Among 11 crystals that contain germanium, which reaches a band gap of 2.095 eV to within 0.200 eV? VASP calculations with mBJ, one candidate at a time, will tell. Geometries come from an earlier relaxation with r2SCAN. The mean atomic mass of each candidate, known beforehand, is listed below.

\begin{tabular}{lrr}
\hline
candidate & structure & mean atomic mass (u) \\
\hline
SiGe7Sn2C10 & C2 & 44.7 \\
ZrSiGeO6 & P2 & 32.0 \\
SiGe & zinc blende & 50.4 \\
Mg2GeSnAs4 & I-4 & 67.5 \\
Ge3N4 & P31c & 39.1 \\
HfGeSn2O8 & Pmmm & 51.4 \\
La2SiGeO7 & Cm & 44.6 \\
Si2GeC5 & Cm & 23.6 \\
ZnCdSiGeO6 & Pc & 37.4 \\
Si6GeSnO16 & C2/m & 25.7 \\
ZrGe3O8 & C2/m & 36.4 \\
\hline
\end{tabular}

Earlier results for crystals that contain germanium show that those with a higher mean atomic mass mostly have a smaller band gap. This guides the choice of candidates. ZrGe3O8 comes first and gives 3.763 eV. Above the target. Next is SiGe, whose mean atomic mass is higher at 50.4 u, with a result of 1.192 eV. A straight line through the last two results gives a target mean atomic mass of about 45.5 u. SiGe7Sn2C10, at 44.7 u, is the closest one left and yields 2.175 eV. It meets the target 2.095 eV, and the search ends with this crystal.